A target lattice parameter c of 7.5804 Å, with a tolerance of 0.0020 Å, is set for Zr2Ti3N5 (C2/m). The required pressure is located by calculations with MACE-MPA-0 in MACE 0.3.16. The available settings are limited to 0, 1.5, 3 and 4.5 GPa.

A first run is made at 0 GPa and gives 7.6279 Å. The value obtained so far is too high. Since pressure usually shortens the lattice parameters, 3 GPa was run next, and 7.5954 Å was obtained. A linear estimate from the last two runs places the target at about 4.4 GPa. The run is made at 4.5 GPa, the nearest available setting, and gives 7.5799 Å. With this, 7.5804 Å is reached within the tolerance, and no further setting is tried.

The runs described above are collected in the following table in chronological order.

\begin{tabular}{lr}
\hline
pressure (GPa) & c (Å) \\
\hline
0 & 7.6279 \\
3 & 7.5954 \\
4.5 & 7.5799 \\
\hline
\end{tabular}